# Screening crystals that contain zinc for a target effective hole mass

Among 9 crystals that contain zinc, which one has an effective hole mass of 0.219 mₑ? The tolerance is 0.004 mₑ. Candidates are calculated one after another with revPBE+D3(BJ) in CP2K. The geometries used here come from an earlier relaxation with PBE. The table below gives the band gap of each candidate, taken from earlier calculations.

```
candidate           band gap (eV)
Zn4CdSe2S3 (Cm)              1.39
Zn2Cd3Se2S3 (Cm)             1.02
Mg3Zn4CdSe8 (P3m1)           1.41
SrZnTeO (Cmcm)               1.43
Zn3Cd2Se2S3 (Cm)             1.24
CaZn3O4 (Pm)                 1.41
MgZn4Cd3Se8 (P3m1)           0.95
MgZnCd2Te4 (Cm)              1.09
ZnCdSe2 (P3m1)               0.71
```

For crystals that contain zinc, earlier results link the band gap and the effective hole mass. Where the band gap is larger, the effective hole mass is mostly larger. This guides the selection.

First, Zn2Cd3Se2S3 is calculated. The result is 0.283 mₑ. This is too high. A crystal with a smaller band gap is next: MgZn4Cd3Se8, with 0.95 eV. It gives 0.273 mₑ. The result exceeds the target. So we choose ZnCdSe2, whose band gap is smaller at 0.71 eV. Its result is 0.219 mₑ. This matches the target of 0.219 mₑ within the tolerance. It is the crystal that was sought.